At which share of Pt replaced by Cu does the volume per atom of Cd2Pt (antifluorite) come to 21.241 Å³, within 0.090 Å³? Calculations with r2SCAN-L in VASP 6.6.1 answer the question. A run is possible at 0, 25, 50, 75 and 100 %, and at no setting in between or beyond.

The first run, at 25 %, gives 21.932 Å³. Since the value is too high and one run gives no direction, the next run goes to 0 %. It returns 22.313 Å³. Drawing a straight line through the last two results, we expect the target at about 70 %. The run at 75 %, the nearest option, yields 21.052 Å³. With the target between the values at 25 % and 75 %, we try 50 % next. It gives 21.499 Å³. The search ends without a match. The target of 21.241 Å³ lies between the results for the neighbouring settings 50 % and 75 %, yet both miss the tolerance. Of the two, 75 % comes closest with 21.052 Å³. Linear interpolation puts the target at roughly 64 %.